The task is to find, among 11 crystals of three elements, one with a transverse speed of sound of 3.010 km/s, give or take 0.100 km/s. Candidates are calculated one by one with PET-OMat-S in UPET. Earlier calculations already give the volume per atom of each candidate, as the table below shows.

```
candidate     structure  volume per atom (Å³)
TaGaPt     half-Heusler                18.562
Ga4SbN3          P6_3mc                15.560
Hf5SnN8           F-43m                13.361
Rb4MoSe4          P-43m                38.344
GePb6C               Cm                30.832
InAuSn     half-Heusler                25.552
Al8Ge3C3           C2/m                16.270
CdSiAs2             R3m                25.758
Mg2VO3             Immm                10.087
HfNb2O6        P4_2/mnm                12.483
VSn3S8             R-3m                23.371
```

Previous results for crystals of three elements suggest a useful rule: where the volume per atom is larger, the transverse speed of sound is mostly lower. The search makes use of this.

1. The first candidate is GePb6C, with a transverse speed of sound of 0.954 km/s.
2. The result falls short, pointing to a crystal with a smaller volume per atom. We take Ga4SbN3, at 15.560 Å³, and obtain 2.049 km/s.
3. To bring the value up, the next choice has a smaller volume per atom: Mg2VO3, at 10.087 Å³, giving 5.164 km/s.
4. A straight line through the last two results puts the target at a volume per atom of about 13.872 Å³. The nearest of the remaining candidates is Hf5SnN8, at 13.361 Å³, and it gives 2.930 km/s.

This is the crystal being sought, so the search ends here.